Setting the biaxial strain in the (001) plane so that Y2ZnRh (P4/mmm) has the required volume per atom

Problem: at which biaxial strain in the (001) plane does the volume per atom of Y2ZnRh (P4/mmm) reach 21.00 Å³, to within 0.05 Å³? This is answered by calculations with WC in SIESTA 5.4.2. Only -3, -1.5, 0, +1.5 and +3 % may be used as settings for the runs.

We start at 0 % and obtain 20.48 Å³. At present the value is too low. It is known that stretching a crystal usually gives it more volume, so the search moves to +1.5 %. This gives 20.76 Å³.

A straight line through the last two runs reaches the target at about +2.8 %. The nearest available setting is +3 %, which gives 21.02 Å³. That lies within the tolerance, and the search is complete after three runs.